# Finding the biaxial strain in the (001) plane that gives Ca4SbPO (I4mm) its desired density

The aim here is to find the biaxial strain in the (001) plane at which Ca4SbPO (I4mm) attains a density of 3.287 g/cm³, to within 0.006 g/cm³. The answer comes from calculations with PBEsol, run in Quantum ESPRESSO. Calculations are available only at the following settings: -0.8, 0, +0.8 and +1.6 %.

The first run, at 0 %, gives 3.361 g/cm³. It is well established that stretching a crystal usually lowers its density. As the current result was too high, the setting +1.6 % was the sensible next choice, and it returned 3.287 g/cm³. With this result inside the tolerance, the search is complete after two runs.